## Finding the pressure that gives AlPt (P2_13) a target volume per atom

This page tracks a search for the pressure that brings the volume per atom of AlPt (P2_13) to 14.50 Å³ within 0.02 Å³, with each run done in the unnamed code at the r2SCAN level. Only the settings 0, 1.5, 3 and 6 GPa are available for runs, so the search is limited to these.

The first run, at 3 GPa, gives 14.31 Å³. Our current value is too low. Physics points the way here: pressure lowers the volume per atom. Following that, we moved to 1.5 GPa and obtained 14.41 Å³. A straight line through the last two runs reaches the target at about 0.1 GPa. The nearest available setting is 0 GPa, and it gives 14.51 Å³. The result is within the tolerance, which completes the search after three runs.